We search 15 films that contain antimony for a minimum direct gap of 1.102 eV, allowing a deviation of 0.100 eV. The calculations, one candidate at a time, use PBEsol in the unnamed code. The table below lists the mean nearest-neighbour distance of every candidate, taken from earlier calculations.

<table>
<tr><th>candidate</th><th>crystal structure</th><th>film</th><th>mean nearest-neighbour distance (Å)</th></tr>
<tr><td>ZnSb(001)</td><td>Pbca</td><td>4.0 Å</td><td>2.524</td></tr>
<tr><td>GaAlSb2(110)</td><td>I-42d</td><td>17.4 Å</td><td>2.645</td></tr>
<tr><td>La2SbTe3(100)</td><td>P4/nmm</td><td>8.8 Å</td><td>3.088</td></tr>
<tr><td>LaSbO4(010)</td><td>Pbcn</td><td>6.5 Å</td><td>2.014</td></tr>
<tr><td>Rh4SbAs3Te4(001)</td><td>–</td><td>12 Å, Sb at the surface</td><td>2.494</td></tr>
<tr><td>SbPO4(010)</td><td>P2_1/m</td><td>14.6 Å</td><td>1.648</td></tr>
<tr><td>InSb(001)</td><td>Pa-3</td><td>4.0 Å</td><td>2.784</td></tr>
<tr><td>Ga4SbAsP2(010)</td><td>Cm</td><td>8.0 Å</td><td>2.387</td></tr>
<tr><td>Ga2SbAs(11-20)</td><td>–</td><td>8 Å, As at the surface</td><td>2.491</td></tr>
<tr><td>AlGa2SbAs2(11-20)</td><td>P3m1</td><td>8.2 Å</td><td>2.471</td></tr>
<tr><td>Ga5Sb3AsP(100)</td><td>–</td><td>8 Å, P at the surface</td><td>2.483</td></tr>
<tr><td>GaInSb2(11-20)</td><td>R3m</td><td>11.2 Å</td><td>2.683</td></tr>
<tr><td>Ga3InSb2AsP(010)</td><td>Cm</td><td>4.2 Å</td><td>2.436</td></tr>
<tr><td>CaAgSb(010)</td><td>Pnma</td><td>9.1 Å</td><td>2.840</td></tr>
<tr><td>NaCdSb(010)</td><td>Pnma</td><td>11.8 Å</td><td>2.946</td></tr>
</table>

The choice of candidates is guided by earlier results for films that contain antimony, in which a larger mean nearest-neighbour distance mostly comes with a smaller minimum direct gap.

We begin the search with Ga5Sb3AsP(100), obtaining a minimum direct gap of 0.760 eV. That falls short of the target, so we move to Ga4SbAsP2(010), which has a smaller mean nearest-neighbour distance of 2.387 Å. The calculation gives 1.350 eV. A straight line through the last two results puts the target at a mean nearest-neighbour distance of about 2.427 Å. Nearest remaining: Ga3InSb2AsP(010) (2.436 Å), which gives 1.504 eV. Contrary to the rule of thumb, Ga3InSb2AsP(010) takes us further from the target. Clearly the mean nearest-neighbour distance does not decide everything, and the search goes on. Because the value is above the target, we look for a larger mean nearest-neighbour distance and take AlGa2SbAs2(11-20) (2.471 Å). Its result is 1.197 eV. This crystal is therefore the one we were looking for, and the search ends here.